# Finding the biaxial strain in the (0001) plane that gives WMoSe2S2 (P3m1) a chosen density

The question here is which biaxial strain in the (0001) plane sets the density of WMoSe2S2 (P3m1) to 7.88 g/cm³, within 0.03 g/cm³, and we answer it with GFN1-xTB calculations in tblite. Calculations are possible at -2, -1, 0, +1 and +2 % and at no intermediate or further settings.

We start at +1 % and obtain 7.49 g/cm³. The value so far is too low. Since stretching a crystal usually lowers its density, the next run moves to −1 %, which gives 7.76 g/cm³.

The last two runs, joined by a straight line, point to about −1.9 %. At −2 %, the nearest available setting, the result is 7.89 g/cm³. This is close enough to the target of 7.88 g/cm³, which ends the search after three runs.